In this example, the biaxial strain in the (0001) plane is sought at which the minimum direct gap of GaAlAs2 (P3m1) reaches 0.842 eV, within 0.010 eV. The question is answered by calculations with PBE in SIESTA. Runs are restricted to a fixed set of settings, namely -2.4, -1.6, -0.8 and 0 %.

To begin with, a calculation is made at −0.8 %. It gives 0.721 eV. This value is too low. From a single run it cannot be told in which direction to go, so a second run is made at 0 %. It gives 0.643 eV. If a straight line is drawn through the last two results, the target is reached at about −2.04 %. The run is made at the nearest available setting, −2.4 %, and gives 0.836 eV. The result is close enough to the target, 0.842 eV, and no further runs are needed. In total, three runs were made.

A complete list of the runs, in the order in which they were made, is given below.

```
strain (%),minimum direct gap (eV)
-0.8,0.721
0,0.643
-2.4,0.836
```